Which of 12 crystals of space group Amm2 has a mean nearest-neighbour distance of 1.826 Å, within 0.030 Å? The mean nearest-neighbour distance is calculated for one candidate at a time. The calculations use MACE-MPA-0 in MACE 0.3.16. The table below shows the known mean atomic mass of each candidate.

| candidate | mean atomic mass (u) |
|---|---|
| Ba8Sb2AsP | 120.7 |
| SrZrO3 | 45.4 |
| Al8SiCS2N4 | 23.5 |
| Ta2NbAsO10 | 49.3 |
| Li2TaNbO6 | 38.4 |
| FeCoB2 | 34.1 |
| Zr3Ru2MoSi3 | 72.9 |
| Al4As3P | 45.5 |
| MnFeNi5Pt | 74.9 |
| RbNbO3 | 45.3 |
| Zr3TiN2 | 58.3 |
| Ga3InBiAs3 | 94.7 |

For crystals of space group Amm2, earlier results link two properties. When the mean atomic mass is higher, the mean nearest-neighbour distance is mostly larger. The search follows this trend.

Start with Ga3InBiAs3. The calculation gives 2.549 Å.

The result is above the target. A crystal with a lower mean atomic mass is needed. Ta2NbAsO10 has a mean atomic mass of 49.3 u, and it gives 1.838 Å.

That is close enough to 1.826 Å. So this crystal is the answer. It took two runs.